### Search over share of Pd replaced by Rh for the lattice parameter a of Pd (fcc)

Calculations with r2SCAN+rVV10 in VASP 6.6.1 were used to find the share of Pd replaced by Rh at which the lattice parameter a of Pd (fcc) came to 3.8936 Å, to within 0.0050 Å. Runs were available for 0, 25, 50, 75 and 100 %, and only for these.

The run at 50 % came first and yielded 3.8461 Å.

Too low so far. The direction could not be told from one run, so a run at 75 % was added, which gave 3.8210 Å.

A linear estimate from the last two runs put the target at about 3 %. The run was made at 0 %, the closest setting available, and gave 3.8971 Å.

With this the target of 3.8936 Å was met within the tolerance, and the search stopped.